Finding the biaxial strain in the (001) plane that gives In2TeS (Fmmm) a specified volume per atom

The task is to find the biaxial strain in the (001) plane at which the volume per atom of In2TeS (Fmmm) reaches 29.95 Å³, within 0.04 Å³. This is answered by calculations with r2SCAN in GPAW. Calculations can be carried out only at the following settings: -1, -0.5, 0, +0.5 and +1 %.

At 0 %, the first calculation yields 29.86 Å³.

It is known that stretching a crystal usually gives it more volume. As the value so far is too low, the next setting lies on the side this indicates, and the run at +0.5 % gives 30.05 Å³. The search ends without a setting that reaches 29.95 Å³ within the tolerance. Between the neighbouring settings 0 % and +0.5 % the target is crossed, but neither result is close enough. Of the two, 0 % comes closest with 29.86 Å³. Interpolating linearly gives about +0.24 %.